# Identifying a crystal with a prescribed density among crystals with the cubic perovskite structure that contain bromine

The goal was to identify which of 11 crystals with the cubic perovskite structure that contain bromine has a density of 3.642 g/cm³ to within 0.070 g/cm³. For this purpose, the density was calculated with PET-MAD-S 1.6 in UPET, one candidate after another. The table below gives the known mean atomic mass for every candidate.

\begin{tabular}{lr}
\hline
candidate & mean atomic mass (u) \\
\hline
CsScBr3 & 83.52 \\
KHgBr3 & 95.88 \\
CsGeBr3 & 89.05 \\
CsHgBr3 & 114.64 \\
RbHgBr3 & 105.15 \\
NaHgBr3 & 92.66 \\
LiPbBr3 & 90.77 \\
CsCaBr3 & 82.54 \\
TlHgBr3 & 128.94 \\
CaTlBr3 & 96.83 \\
NaCaBr3 & 60.56 \\
\hline
\end{tabular}

Earlier results for crystals with the cubic perovskite structure that contain bromine link a higher mean atomic mass to a higher density in most cases, and this tendency served as a guide in choosing among them.

For the first candidate, CsHgBr3, we obtain a density of 5.437 g/cm³. The value exceeds the target, and we therefore selected CsScBr3, whose mean atomic mass of 83.52 u is lower. Its calculation gives 4.325 g/cm³. A straight line through the last two results puts the target at a mean atomic mass of about 64.41 u. Of the candidates left, NaCaBr3 comes nearest, with 60.56 u. It gives 2.812 g/cm³. The value falls short of the target, and we therefore selected CsCaBr3, whose mean atomic mass of 82.54 u is higher. Its calculation gives 3.689 g/cm³. This candidate is accordingly the crystal in question, which brought the search to an end.